Among 13 crystals that contain aluminium, a crystal with a density of 5.29 g/cm³ ± 0.10 g/cm³ is sought. Candidates are calculated one after another using VASP 6.6.1 at the r2SCAN level.

The candidates and their previously known mean atomic masses are as follows.

```
candidate	structure	mean atomic mass (u)
Al3P2N	Imm2	26.15
Al2In2SbAs2P	Cmmm	73.27
AlIn7AsN7	Pm	62.73
AlIn5As5P	Pm	83.89
Al6CoCu	P-6m2	35.55
Al3GaP4	P-43m	34.32
Ti8Al4CN3	P-3m1	34.06
HfAl2MoO8	Cm	38.03
Al2GaInP4	P-4m2	45.30
Al2Se3	R3	58.18
Al4GaB3As8	Cm	50.59
AlGaBN3	P3m1	24.92
AlIn4Sb5	Cm	109.51
```

The choice of candidates is guided by earlier results for crystals that contain aluminium, in which a higher mean atomic mass mostly goes with a higher density.

A first calculation for AlGaBN3 gave a density of 4.46 g/cm³. To bring the value up, the next pick had a higher mean atomic mass. It was HfAl2MoO8, whose mean atomic mass was 38.03 u, and the result was 5.32 g/cm³. The target of 5.29 g/cm³ is thereby met within the tolerance, and this crystal is identified as the one sought.